### A screen of crystals that contain tungsten for a chosen maximum zone-centre phonon frequency without LO shift

Using MACE-MPA-0 in MACE, the maximum zone-centre phonon frequency without LO shift was computed candidate by candidate to find, among 8 crystals that contain tungsten, one at 578.55 cm⁻¹ within 30.00 cm⁻¹.

The previously known mean atomic mass of the candidates is tabulated below.

| candidate | structure | mean atomic mass (u) |
|---|---|---|
| ReWO6 | Pmma | 58 |
| Ta3Al5W2 | P4/mmm | 105 |
| Ir3W | Cu3Au type | 190 |
| NbW5 | Cmmm | 169 |
| TiAl2Ru2W | Imm2 | 81 |
| W3SeO12 | Pmmm | 51 |
| Ta3VWC5 | Imm2 | 84 |
| ZrWC2 | P3m1 | 75 |

Earlier results for crystals that contain tungsten showed that those with a higher mean atomic mass mostly had a lower maximum zone-centre phonon frequency without LO shift. This trend guided the choice of candidates. First, 945.54 cm⁻¹ was obtained for ReWO6. This result was too high, so a crystal with a higher mean atomic mass was taken next: Ta3Al5W2, with 105 u, gave 287.33 cm⁻¹. A linear estimate based on the last two results gave a mean atomic mass of about 84 u. The candidate Ta3VWC5, with 84 u, was closest and resulted in 656.64 cm⁻¹. The search terminated after three runs without identifying the wanted crystal. Its mean atomic mass was constrained by the results and the guiding rule to lie between 84 u and 105 u, yet the untried candidates all lay outside this range. The result closest to it was 656.64 cm⁻¹, obtained for Ta3VWC5.